The question is which of 14 crystals of three elements reaches a refractive index of 2.112, to within 0.050. Each candidate is calculated in turn using PBE in VASP.

For each candidate, the minimum direct gap was already available from earlier calculations:

```json
[
  {"candidate": "AlAsO3", "structure": "R3m", "minimum direct gap (eV)": 4.516},
  {"candidate": "CaTiO3", "structure": "P4mm", "minimum direct gap (eV)": 2.926},
  {"candidate": "Si5SnC6", "structure": "P31m", "minimum direct gap (eV)": 2.469},
  {"candidate": "Y2MgSe4", "structure": "P-6m2", "minimum direct gap (eV)": 1.637},
  {"candidate": "Sc2AlN3", "structure": "Immm", "minimum direct gap (eV)": 1.623},
  {"candidate": "NaIO4", "structure": "I4_1/a", "minimum direct gap (eV)": 1.913},
  {"candidate": "HfSnO4", "structure": "P-4m2", "minimum direct gap (eV)": 1.886},
  {"candidate": "NaYbSe2", "structure": "R-3m", "minimum direct gap (eV)": 2.953},
  {"candidate": "AlBiO3", "structure": "R3c", "minimum direct gap (eV)": 3.028},
  {"candidate": "Ba2ZrO4", "structure": "I4/mmm", "minimum direct gap (eV)": 3.236},
  {"candidate": "Al3BP4", "structure": "P-43m", "minimum direct gap (eV)": 1.322},
  {"candidate": "Na4BrCl3", "structure": "I4/mmm", "minimum direct gap (eV)": 4.708},
  {"candidate": "KTlI2", "structure": "P4/mmm", "minimum direct gap (eV)": 2.907},
  {"candidate": "ScAlO3", "structure": "R3c", "minimum direct gap (eV)": 4.761}
]
```

Earlier results for crystals of three elements show that those with a larger minimum direct gap mostly have a lower refractive index. This was used to guide the choice of the next candidate.

1. We start with NaYbSe2, which gives a refractive index of 2.434.
2. The result is above the target, so we choose a crystal with a larger minimum direct gap, namely Ba2ZrO4 (3.236 eV). It gives 2.118.

The result matches the target of 2.112 within the tolerance, so this crystal is the one sought.